## Search among crystals of space group I-42d for a target band gap

Objective: a band gap of 0.8 eV ± 0.1 eV among 13 crystals of space group I-42d. Method: r2SCAN in VASP, one candidate per run.

For each candidate, the formation energy from earlier calculations is as follows.

```
candidate  formation energy (eV/atom)
ZnBeS2                        -1.0936
GeS2                          -0.4067
ZnBeO2                        -2.2944
MgSiN2                        -1.3865
Sn3Pb                          0.1177
CdSiSb2                        0.0162
ScCuSe2                       -1.1459
GaAgO2                        -1.3511
KGaS2                         -1.1947
SiS2                          -0.7554
ZnBeSe2                       -0.8840
InAlN2                        -0.8749
ZnSiSb2                       -0.0184
```

For crystals of space group I-42d, earlier results link a higher formation energy to a mostly smaller band gap. The next candidate is chosen on that basis. First candidate: ZnBeO2. Calculated band gap: 3.4 eV. The value exceeds the target. Next is ZnBeS2, which has a higher formation energy (-1.0936 eV/atom). Result: 3.6 eV. Contrary to the guiding rule, ZnBeS2 is further from the target. Other factors besides formation energy are involved, and the search goes on. Since the result is above target, Sn3Pb is chosen for its higher formation energy of 0.1177 eV/atom. It gives 0.0 eV. Linear estimate from the last two points: formation energy about -0.1515 eV/atom. The closest remaining candidate is ZnSiSb2, at -0.0184 eV/atom, which yields 0.8 eV. The search ends here with this crystal. Total: four runs.